At what strain along [0001] under uniaxial stress does the volume per atom of MgZnO2 (P3m1) come to 11.818 Å³, within 0.006 Å³? Calculations with PBEsol in GPAW 26.7.0 answer this. The available settings are limited to -3, -2, -1 and 0 %.

The first run, at 0 %, gives 11.857 Å³.

Our current value is too high, and stretching a crystal usually gives it more volume. The search therefore moves to -1 %, which gives 11.815 Å³.

This is close enough to the target, and no further runs are needed.